## A target effective hole mass among crystals of four elements

Problem: which of 10 crystals of four elements has an effective hole mass of 1.17 mₑ, within 0.09 mₑ? The effective hole mass is calculated with PBE in CP2K 2026.2, one candidate at a time. The structures used here are those relaxed with r2SCAN.

The following table lists the band gap of each candidate, known from earlier calculations.

| candidate | structure | band gap (eV) |
|---|---|---|
| LaLu2AlO6 | R3 | 3.9 |
| MgSiSnO5 | Amm2 | 2.5 |
| Zn2Cd4Se3S3 | P3m1 | 0.7 |
| AlGa3In2P6 | Cm | 0.6 |
| La2ScTaO7 | Cmmm | 2.7 |
| MgCdSn2O6 | R3 | 1.8 |
| ScTaPb2O6 | C2/m | 2.3 |
| Ca2NbBiO6 | I4/m | 2.0 |
| ZrHfTiO6 | P3m1 | 1.9 |
| Mg3Zn2Cd3S8 | Pm | 1.9 |

For crystals of four elements, earlier results indicate that the effective hole mass is mostly larger where the band gap is larger. The choice of candidates follows this trend.

We start with AlGa3In2P6. The result is 0.22 mₑ.

Too low. Next is a crystal with a larger band gap, namely MgCdSn2O6 (1.8 eV), which gives 2.20 mₑ.

Too high, so a smaller band gap is chosen: Zn2Cd4Se3S3, at 0.7 eV. Result: 0.29 mₑ.

After three runs, the search stops here. The rule and the results so far place the band gap of the wanted crystal between 0.7 eV and 1.8 eV. No untried candidate has a band gap in that range. The closest value came from Zn2Cd4Se3S3, with 0.29 mₑ.